We look for a band gap of 1.02 eV, within 0.07 eV, among 12 crystals that contain sulfur. The band gap is calculated with WC in FLEUR, one candidate at a time. The structures used here come from an earlier relaxation with HSE06.

For each candidate we already know the mean atomic mass. The table lists it.

```
candidate,structure,mean atomic mass (u)
Sc2CuAgS4,P222_1,48.7
AlAgS2,I-42d,49.7
CuInS2,I-42d,60.6
AlAgS2,P3m1,49.7
Sn4Se7S,R3m,88.3
Pb6Te3SeS2,Pmmm,147.4
CdCu2SiSe2S2,Fmm2,61.2
Ga2GeS,I-42d,61.0
SnS,Pnma,75.4
CaCu2S2,P-3m1,46.3
SnS2,Fd-3m,60.9
Al2GaAg3S6,P31m,53.3
```

Earlier results give us a rule of thumb for crystals that contain sulfur. When the mean atomic mass is higher, the band gap is mostly smaller. This guides which candidate we try.

1. We start with SnS. The result is 0.88 eV.
2. Too low. The next candidate should have a lower mean atomic mass. We choose CdCu2SiSe2S2, whose mean atomic mass is 61.2 u, and get 0.61 eV.
3. The rule of thumb fails for CdCu2SiSe2S2. Its result is further from the target. Other things matter besides the mean atomic mass. We go on. We are below the target. So we look for a lower mean atomic mass. CaCu2S2, at 46.3 u, gives 0.98 eV.

So the search ends here, after three runs. This is the crystal we wanted.